Using rVV10 in the unnamed plane-wave code, candidates among 12 crystals that contain sulfur are calculated one by one until one has an effective electron mass within 0.040 mₑ of 0.217 mₑ.

For each candidate, earlier calculations provide the minimum direct gap:

```
candidate     structure  minimum direct gap (eV)
HfS2          CdI2 type                    1.829
Sn2SeS           Pmn2_1                    0.972
GeSnS2             P4mm                    0.695
Pt4SeS3O4          P3m1                    0.732
SeC2S2N2           Pnma                    2.034
BeSnS2            P-6m2                    1.276
PtS2          CdI2 type                    0.689
Ge2Pb2TeSe2S         Pm                    0.495
GeSnSb4S8          R-3m                    0.387
H4CSN2          P-42_1m                    3.729
As3PS6               Pm                    0.454
CS2                Pnma                    2.792
```

For crystals that contain sulfur, earlier results suggest that a larger minimum direct gap mostly comes with a larger effective electron mass. The candidates are picked with this in mind.

First comes BeSnS2. Its effective electron mass is 0.980 mₑ. Since the value is too high, the search moves to a smaller minimum direct gap. The choice is GeSnSb4S8 (0.387 eV), which gives 0.228 mₑ. Here the crystal meets the target of 0.217 mₑ, and no further candidates need checking.